The minimum direct gap of AlN (wurtzite) should come to 5.11 eV, within 0.01 eV. Calculations in VASP with r2SCAN show at which biaxial strain in the (10-10) plane this happens. Runs are possible only at -3.6, -2.4, -1.2 and 0 %.

The first try uses 0 % and yields 4.94 eV.

The first run uses the setting at one end of the range and gives a value that is too low. Only settings on one side remain, so -2.4 % comes next. It gives 5.11 eV. That is within the tolerance. The search ends after two runs.